## Adjustment of biaxial strain in the (0001) plane to reach a target strain normal to the plane in Zr2SnC (P6_3/mmc)

The aim is to determine at which biaxial strain in the (0001) plane the strain normal to the plane of Zr2SnC (P6_3/mmc) reaches -0.92 %, within 0.09 %. This is addressed with calculations at the PET-OMat-S level in UPET. Calculations are available only at -1.5, -0.75, +0.75 and +1.5 %.

Starting at +0.75 %, the calculation gives -0.47 %.

So far the result is too high. It is known that a crystal that is stretched in a plane usually gets thinner across it. The search therefore moves to +1.5 %, and the result there is -0.92 %.

The value is thus close enough to the target of -0.92 %, and the search concludes.